The question here is at which biaxial strain in the (110) plane the density of Li2O (antifluorite) reaches 1.97 g/cm³, within 0.01 g/cm³. Calculations with PBE+D3 in SIESTA are used to answer it. Within this work, runs are possible at 0, +1.2, +2.4 and +3.6 % and at no other settings.

At 0 %, the first run yields 2.04 g/cm³.

It is known that stretching a crystal usually lowers its density. With the present value too high, the next run therefore uses +2.4 %, which yields 1.97 g/cm³.

Since this result is close enough to the target of 1.97 g/cm³, the search ends.